**Searching crystals that contain boron for a target minimum direct gap**

Which of 13 crystals that contain boron has a minimum direct gap of 1.4 eV, within 0.2 eV? Candidates are calculated one at a time with LAK in VASP.

Earlier calculations already give the mean nearest-neighbour distance of every candidate, listed below.

| candidate | mean nearest-neighbour distance (Å) |
|---|---|
| AlGa2BN4 (Pm) | 1.7572 |
| BAs (zinc blende) | 2.0913 |
| CaSnB2O6 (R-3) | 1.5494 |
| AlIn3B2N6 (Cm) | 1.7479 |
| GaIn2BP4 (Pm) | 2.2466 |
| PbBIF4 (F-43m) | 1.9465 |
| GaBAs2 (P-4m2) | 2.2443 |
| In3BN4 (P3m1) | 1.9549 |
| InBP2 (P-4m2) | 2.2026 |
| SnPbB2O6 (R-3) | 1.5696 |
| B2PN (P-4m2) | 1.7492 |
| B2SbAs (P-4m2) | 2.1723 |
| B2SbP (R3m) | 2.0471 |

For crystals that contain boron, past results show a larger mean nearest-neighbour distance usually together with a smaller minimum direct gap. Candidates are picked accordingly. Starting with CaSnB2O6, the result is 5.2 eV. With the value too high, B2SbAs comes next for its larger mean nearest-neighbour distance of 2.1723 Å, and it gives 1.3 eV. Found it. This crystal meets the tolerance after two runs.